### Searching crystals of three elements for a given mean nearest-neighbour distance

Among 11 crystals of three elements, one is sought whose mean nearest-neighbour distance is 2.2981 Å, within 0.0300 Å. Each candidate is calculated in turn, using PET-OMat-S+D3(BJ) in UPET. For each candidate, the known mean atomic mass is listed below.

```
candidate,mean atomic mass (u)
Sn4Se5S3 (Cm),80.5
SnSeS (Pm),76.6
Ga3AsN4 (P3m1),42.5
Mg3Te2Se (P3m1),67.8
CsPt2S3 (R-3m),103.2
ScCuS2 (P3m1),43.2
CoRh2O4 (spinel),47.0
Bi2SeS2 (Pm),112.2
SnPbI4 (P2/m),138.9
ZrSiC2 (P3m1),35.8
TaAsCl8 (P2),53.9
```

The choice is guided by earlier results. For crystals of three elements, those with a higher mean atomic mass mostly show a larger mean nearest-neighbour distance.

The first calculation is for SnPbI4. Its mean nearest-neighbour distance is 3.1984 Å.

Since this is too high, Mg3Te2Se is chosen next. Its mean atomic mass, 67.8 u, is lower. It gives 2.6673 Å.

This lies above the target. A crystal with a lower mean atomic mass is tried next: ZrSiC2, at 35.8 u. The result is 1.9832 Å.

A linear estimate from the last two results places the target near a mean atomic mass of 50.5 u. The closest remaining candidate is TaAsCl8 (53.9 u). It gives 2.3140 Å.

This crystal fits. Four runs were made in all.